# Tuning the transverse strain of ZrO2 (P2_1/c) by strain along [010] under uniaxial stress

Calculations with PET-MAD-S 1.6 in UPET 0.3.1 are used to find the strain along [010] under uniaxial stress that brings the transverse strain of ZrO2 (P2_1/c) to 0.7 %, within 0.1 %. Calculations can be done at -1.5, -0.75, +0.75 and +1.5 % and at no other setting.

The first value, obtained at +0.75 %, is -0.4 %. It is known that a crystal that is stretched in one direction usually shrinks across it. With the current value too low, the search continues at -1.5 %, which yields 0.7 %. With this value the target of 0.7 % is met, and no further run is needed.